**Target mean nearest-neighbour distance in crystals of space group Pmc2_1**

The question is which of 11 crystals of space group Pmc2_1 reaches a mean nearest-neighbour distance of 1.1626 Å, with a tolerance of 0.0200 Å. Candidates are calculated individually with rVV10 in VASP. The mean atomic mass is already known for every candidate and is listed below.

```
candidate	mean atomic mass (u)
Pb2TeSe	155.2
GeSnSe2	87.3
GeSnTe2	111.6
GeSnS2	63.9
ZnSnSeS	73.8
Ge2SeS	64.1
Sn2TeSe	111.0
GeSnSeS	75.6
Sn2SeS	87.1
SnPbSeS	109.2
H4SeCN2	15.4
```

In earlier results for crystals of space group Pmc2_1, the mean atomic mass and the mean nearest-neighbour distance mostly rise together: a higher mean atomic mass comes with a larger mean nearest-neighbour distance. This is used to select candidates.

The first calculation, for Sn2TeSe, yields a mean nearest-neighbour distance of 2.8749 Å.

Since the value is above the target, a crystal with a lower mean atomic mass is chosen next. This is H4SeCN2 (15.4 u), which gives 1.1731 Å.

After two runs, H4SeCN2 gives 1.1731 Å and meets the target.